At which share of Cl replaced by Br does the lattice parameter c of SrHCl (P4/nmm) reach 6.877 Å, within 0.010 Å? Calculations with PBEsol in VASP 6.6.1 answer this. Only the settings 0, 25, 50, 75 and 100 % are available for runs.

Run 1 at 50 %: 7.077 Å.

This is too high, and one run does not show which way to go, so a second run is made at 100 %. It gives 7.160 Å.

The last step went the wrong way, so the next run is at 25 %, on the other side. It gives 6.952 Å.

The last step moved toward the target without reaching it. At 0 %, further on, the result is 6.871 Å.

The tolerance is met, which completes the search after four runs.

By interpolation, the setting for exactly 6.877 Å is about 1.9 %.